### Tuning the band gap of Al5InAs6 (P3m1) by shear strain between [1-100] and [11-20]

To pin down the shear strain between [1-100] and [11-20] at which Al5InAs6 (P3m1) had a band gap of 1.18 eV, within 0.01 eV, a series of MS2 runs was made in GPAW 26.7.0. Before these calculations, the crystal structures had been relaxed with PBEsol. Only a fixed set of settings was available for the simulations: 0, +1.2, +2.4 and +3.6 %.

The first run, at +2.4 %, gave 1.04 eV.

That was too low, and a single run could not show which way to go, so a second run followed at 0 %. It gave 1.18 eV. That settled it. The result lay within the tolerance, and two runs had been enough.